### Screening of crystals that contain tin for a target density

The objective was a density of 5.908 g/cm³, within 0.100 g/cm³, from one of 10 crystals that contain tin. Candidates were calculated one after another in GPAW with PBEsol.

The mean atomic mass of each candidate was already known and is listed below.

| candidate | structure | mean atomic mass (u) |
|---|---|---|
| Sn2P | I4_1/amd | 89.46 |
| AuSn2 | I4/mmm | 144.80 |
| Ge7Sn3Pb2 | Cm | 106.58 |
| ZrSnPb2Se6 | Cm | 109.82 |
| Si5Ge4Sn3 | P31m | 65.59 |
| V3Sn | P6_3/mmc | 67.88 |
| Sn2PbSe2S | P-3m1 | 105.77 |
| Si3SnO8 | Fmm2 | 27.58 |
| GeSnAsP | Cm | 74.31 |
| Si3Ge12Sn | Pm | 67.16 |

The candidates were ordered using a trend found in earlier results for crystals that contain tin: those with a higher mean atomic mass mostly had a higher density.

The search started with Si3Ge12Sn, which gave 4.844 g/cm³.

To bring the value up, a higher mean atomic mass was needed. Sn2P, at 89.46 u, was calculated and returned 6.518 g/cm³.

The last two results, joined by a straight line, indicated a mean atomic mass of roughly 81.33 u. The next candidate was GeSnAsP (74.31 u), giving 5.949 g/cm³.

The result met the target of 5.908 g/cm³ within the tolerance, so this was the crystal being sought.